### A target band gap among crystals of space group P3m1 that contain selenium

Among 13 crystals of space group P3m1 that contain selenium, one with a band gap of 0.6 eV is sought, within 0.1 eV. The candidates are calculated one by one with PBE+D3(BJ) in Quantum ESPRESSO.

For reference, the table gives the formation energy of all candidates. The numbers are from earlier calculations.

| candidate | formation energy (eV/atom) |
|---|---|
| Bi5SbTe5Se | -0.2035 |
| GaIn3Te2Se2 | -0.3630 |
| Al8Se7S | -0.6825 |
| LiGaSeS | -0.7030 |
| In8Se7S | -0.4829 |
| Hg6SeS5 | -0.1854 |
| Ga8Se7S | -0.5755 |
| In2Se3 | -0.2104 |
| GeSeS | -0.2360 |
| Zn6SeS5 | -0.8306 |
| Al8Te2Se3S3 | -0.6156 |
| Mg6SeS5 | -1.4641 |
| Ga4SeS3 | -0.6814 |

Among crystals of space group P3m1 that contain selenium, a higher formation energy usually goes with a smaller band gap. The search uses this to pick the next candidate.

1. The first crystal tried is Mg6SeS5, with a band gap of 2.8 eV.
2. The value is too high. The next crystal, Ga8Se7S, has a higher formation energy of -0.5755 eV/atom. The result is 0.8 eV.
3. From a straight line through the last two results, the formation energy should be about -0.4866 eV/atom. In8Se7S, with -0.4829 eV/atom, is the nearest one left. It gives 0.3 eV.

Result: none found. The formation energy sought lies between -0.5755 eV/atom and -0.4829 eV/atom, judging by the search rule and the data gathered. Every candidate inside that window has already been tried. The best result belongs to Ga8Se7S, at 0.8 eV.